Sought is the one among 14 crystals that contain calcium whose band gap equals 2.3 eV within 0.1 eV. Each candidate is calculated in turn with mBJ using VASP. With PBE, the crystal structures had been relaxed prior to the calculations reported here.

Already available for all candidates is the mean atomic mass, listed here.

| candidate | structure | mean atomic mass (u) |
|---|---|---|
| CaZn3Se4 | Amm2 | 69 |
| Ca2PbO4 | Pbam | 50 |
| CaYGaO4 | I4mm | 38 |
| CaTiO3 | R-3 | 27 |
| SrCaZr2O6 | Pmm2 | 41 |
| CaZn3O4 | Amm2 | 38 |
| Ca2TiSnO6 | Pmm2 | 34 |
| Ca2ZrHfS6 | R3 | 54 |
| CaZn3Te4 | Amm2 | 93 |
| CaZn3S4 | Amm2 | 46 |
| SrCaTi2O6 | P4/mmm | 32 |
| CaTi2PbO6 | Amm2 | 44 |
| CaLiInF6 | P-31c | 31 |
| CaTi2PbO6 | I4mm | 44 |

Among crystals that contain calcium, a higher mean atomic mass has mostly gone with a smaller band gap in earlier results, and the search uses this as a guide.

1. Starting with Ca2PbO4, the calculation gives 2.5 eV.
2. Since the result is too high, the next candidate has a higher mean atomic mass. Ca2ZrHfS6, with 54 u, gives 2.3 eV.

Since the result falls within the tolerance of the target, this crystal is the answer and the search ends.